This section looks at the strain normal to the plane of GaIn3Se3S (P3m1). We look for the biaxial strain in the (0001) plane where it equals -2.4 %, within 0.2 %. All runs use r2SCAN+rVV10 in the unnamed code. Only the following settings are possible for the runs: -3, -1.5, +1.5 and +3 %.

The first run is at -3 %. It gives 2.1 %.
The value so far is too high. We know that a crystal that is stretched in a plane usually gets thinner across it. So the next run used +1.5 %. It gave -1.2 %.
We draw a straight line through the last two results. It meets the target at about +3.1 %. So we run at +3 %, the closest available setting, and get -2.4 %.
That is close enough to the target of -2.4 %. The search stops here.

All the runs described above are listed here in order.

| strain (%) | normal strain (%) |
|---|---|
| -3 | 2.1 |
| 1.5 | -1.2 |
| 3 | -2.4 |